## Screening crystals that contain hafnium for a required formation energy

The task is to find which of 12 crystals that contain hafnium has a formation energy of -0.7848 eV/atom, within 0.1000 eV/atom. The formation energy is computed with PBE in VASP, one candidate at a time.

For each candidate the mean atomic mass is known in advance. The values are as follows.

```
candidate            mean atomic mass (u)
HfWN (Cm)                           125.4
Zr2Hf2NbN5 (C2/m)                    70.2
HfTaMoC3 (P3m1)                      81.9
Hf3Si3N8 (C2)                        52.3
HfWSi2O8 (Pm)                        45.5
HfS (WC type)                       105.3
Hf2CdAg (P4mm)                      144.3
Zr2HfNbO8 (Pmm2)                     48.5
HfTiTaNbO8 (P-1)                     52.4
HfTiTe4 (P-4m2)                     122.8
ZrHfO4 (I-4m2)                       55.6
Hf3Ni4Si2Ge2 (Immm)                  88.3
```

For crystals that contain hafnium, previous results indicate that the formation energy mostly rises with the mean atomic mass: a higher mean atomic mass tends to mean a higher formation energy. The choice of candidate follows this trend.

First up is ZrHfO4, with a calculated formation energy of -3.5135 eV/atom. To bring the value up toward the target, we try a higher mean atomic mass. Hf2CdAg, at 144.3 u, gives -0.1135 eV/atom. The last two results, joined by a straight line, indicate a mean atomic mass of about 126.8 u. The next candidate is therefore HfWN, whose mean atomic mass of 125.4 u is closest, and the calculation gives -0.7794 eV/atom. That result is within the tolerance, so this crystal is the one sought.